# Determination of the share of Te replaced by S that gives GeSnTeSe (Amm2) the required lattice parameter b

At which share of Te replaced by S does GeSnTeSe (Amm2) attain a lattice parameter b of 5.9536 Å, within a tolerance of 0.0100 Å? Calculations with PET-OMAD-S in UPET are used to answer this. Calculations are available only at the following settings: 0, 33.3, 66.7 and 100 %.

Starting at 66.7 %, the value obtained is 5.7613 Å. The value falls short of the target, but one run alone does not indicate the direction of change. A second calculation at 33.3 % gives 5.8857 Å.

The straight line through the two latest results crosses the target at about 15 %. Accordingly, the next run is made at 0 %, the closest available setting. It gives 5.9508 Å. This is sufficiently close to 5.9536 Å, and the search concludes at this point.